# Looking through crystals that contain niobium for a set formation energy

The task is to find, among 15 crystals that contain niobium, one with a formation energy of −1.09 eV/atom, give or take 0.10 eV/atom. Each candidate is calculated in turn with r2SCAN in VASP 6.6.1. For every candidate, the mean atomic mass is already known:

| candidate | structure | mean atomic mass (u) |
|---|---|---|
| NbRe | Cmmm | 139.56 |
| NbAlPb2O6 | Pmm2 | 63.03 |
| TiNbPb2O6 | Pmm2 | 65.12 |
| Nb5Se3S | Cm | 81.50 |
| ZrNb5N6 | R32 | 53.32 |
| Ta4NbC4 | I4/m | 96.08 |
| TaNb3N4 | R-3m | 64.46 |
| ZrHfNb2N4 | Pmm2 | 63.94 |
| Ba2HfNbO6 | R-3m | 64.21 |
| Nb8In | I4/mmm | 95.34 |
| TaNb2P3 | Fdd2 | 76.61 |
| CsRbK2Nb4O12 | I4/mmm | 43.01 |
| ZrHf3Nb2N6 | P-3m1 | 74.71 |
| RbNb4O5F | P4/mmm | 50.55 |
| Ba2TiNbS6 | P-3m1 | 60.78 |

Among crystals that contain niobium, a higher mean atomic mass usually goes with a higher formation energy. The search uses this as a guide. First up is ZrHfNb2N4, with a result of −1.62 eV/atom. This is below the target. A candidate with a higher mean atomic mass should help, and TaNb2P3 has one, at 76.61 u. Its result is −1.08 eV/atom. That makes this crystal the answer. It took two runs to find it.